**A target maximum atomic spin moment among crystals of three elements**

Below, 17 crystals of three elements are examined one at a time until one has a maximum atomic spin moment within 0.100 μB of 1.214 μB. Each maximum atomic spin moment is calculated with r2SCAN+rVV10 in the unnamed plane-wave code. Before these calculations, all structures had been relaxed with PBE.

We already have the density of states near the Fermi level of every candidate from earlier calculations. These values are:

```
candidate  structure  DOS within 0.2 eV of the Fermi level (states/eV per atom)
Mn3RuN            C2                                                       0.81
MnFeNi          I4mm                                                       0.56
MnCo2Ni         Pmm2                                                       0.81
ScTaCo2       P4/mmm                                                       0.52
Fe4Co3Ni      P4/mmm                                                       0.72
Fe3Co2Ni       P-3m1                                                       1.12
Fe3RuN            C2                                                       0.72
Be3CuO4         Amm2                                                       0.27
VPbS3       P6_3/mmc                                                       0.69
Fe4Co3Pt      P4/mmm                                                       0.69
BaVS3       P6_3/mmc                                                       0.47
Mn5Pt2Re      P4/mmm                                                       0.77
SrVS3       P6_3/mmc                                                       0.51
Al2CoRh       P4/mmm                                                       0.27
Ru4SiGe        P-6m2                                                       0.87
Co3RuSi4          R3                                                       0.41
Fe2CoNi           Cm                                                       0.68
```

The choice is guided by what earlier results show for crystals of three elements: where the density of states near the Fermi level is higher, the maximum atomic spin moment is mostly larger as well.

The search begins with MnFeNi, and the result is 3.242 μB.

The value is too high, which points to a lower density of states near the Fermi level. The next choice, Be3CuO4 at 0.27 states/eV per atom, yields 0.612 μB.

A straight line through the last two results puts the target at a density of states near the Fermi level of about 0.34 states/eV per atom. Of the remaining candidates, Co3RuSi4 comes nearest (0.41 states/eV per atom), and it gives 0.487 μB.

This did not go as the rule of thumb suggested: Co3RuSi4 is further from the target. The density of states near the Fermi level is only part of the picture, so we continue. Since the value falls short of the target, ScTaCo2 was taken next because of its higher density of states near the Fermi level of 0.52 states/eV per atom. The result is 1.404 μB.

From a linear estimate based on the last two results, the target should lie at a density of states near the Fermi level of roughly 0.50 states/eV per atom. We take SrVS3, whose density of states near the Fermi level of 0.51 states/eV per atom is nearest, and get 1.145 μB.

This is the crystal we were looking for, and the search ends here.